Target for this search: a minimum direct gap of 3.271 eV for MgZn3Se3S (Pm), within 0.005 eV, set by choosing the biaxial strain in the (001) plane. The runs are done with PBE0@PBE in GPAW. The crystal structures used here had been relaxed beforehand with r2SCAN. For now, the runs are limited to the settings -2, -1, 0, +1 and +2 %.

The search begins at 0 %, which gives 3.360 eV. As the value is above the target and the direction is not yet known, a run at +2 % follows. The result is 3.273 eV. The search is complete after two runs, since the value meets the tolerance.